The question is which of 14 antimony-doped crystals reaches a substitution energy of 3.22 eV, within 0.20 eV. I compute the candidates one by one with r2SCAN+D3(BJ) in the unnamed code.

The table gives the change in volume per atom of each candidate, taken from earlier calculations.

| candidate | crystal structure | defect | change in volume (%) |
|---|---|---|---|
| TiS2 | CdI2 type | Sb-doped, cell of 27 atoms | 0.298 |
| NbSe2 | P6_3/mmc | Sb-doped, cell of 54 atoms | -0.258 |
| AlGa3P4 | P-4m2 | Sb-doped, cell of 32 atoms | 2.245 |
| MoTe4Br | P-1 | Sb-doped, cell of 24 atoms | -0.914 |
| HfPtTe2Se2 | P3m1 | Sb-doped, cell of 24 atoms | -2.334 |
| HfSe2 | CdI2 type | Sb-doped, cell of 27 atoms | 0.897 |
| Pt3SnSe6S2 | P3m1 | Sb-doped, cell of 48 atoms | -0.594 |
| GaS | R-3m | Sb-doped, cell of 52 atoms | 1.254 |
| Hf2TaSnS8 | P3m1 | Sb-doped, cell of 48 atoms | 0.601 |
| KNaSe | half-Heusler | Sb-doped, cell of 24 atoms | 3.362 |
| NbW2MoSe8 | P3m1 | Sb-doped, cell of 48 atoms | 2.114 |
| Al3Ga5Se4S4 | P3m1 | Sb-doped, cell of 48 atoms | 1.451 |
| TiTe2 | CdI2 type | Sb-doped, cell of 27 atoms | 3.268 |
| NbWSe2S2 | P3m1 | Sb-doped, cell of 24 atoms | 0.737 |

Earlier results for antimony-doped crystals show that those with a larger change in volume per atom mostly have a higher substitution energy. I used this to choose among the candidates. For Sb-doped NbWSe2S2, the first candidate, I get 1.74 eV. The last result falls short, so I turn to Sb-doped AlGa3P4, whose change in volume per atom of 2.245 % is larger. This gives 1.15 eV. The result for Sb-doped AlGa3P4 moved away from the target, against the rule of thumb, so the change in volume per atom is not all that counts. I continue the search. To bring the value up, I pick Sb-doped KNaSe, with a larger change in volume per atom (3.362 %), and get 3.28 eV. So this crystal is the one I was looking for, found after three runs.